The question for ZnSnO2 (Imma) is which pressure gives a mean nearest-neighbour distance of 2.0453 Å within 0.0007 Å. Runs with r2SCAN in VASP 6.6.1 settle it. The available runs cover 0, 2, 4 and 6 GPa and no other settings.

At 0 GPa, the first result is 2.0553 Å. The value so far is too high. Since pressure usually brings the atoms closer together, the next run moves to 2 GPa. It gives 2.0497 Å. From the last two runs, a linear estimate gives 3.6 GPa. At 4 GPa, the closest available setting, the result is 2.0449 Å. This is within the tolerance, so the search stops here.